We want the volume per atom of BaSrTi2O6 (Fm-3m) to come to 12.21 Å³, give or take 0.01 Å³, by changing the strain along [110] under uniaxial stress. Each run is a calculation with PET-OMAD-S in UPET 0.3.1. Only the following settings are available for runs: -1, -0.5, 0, +0.5 and +1 %.

Starting at 0 %, we find 12.18 Å³.

Because stretching a crystal usually gives it more volume, a result that is too low points toward +0.5 %. Running at +0.5 %, we obtain 12.21 Å³. That is within the tolerance, and the search is complete.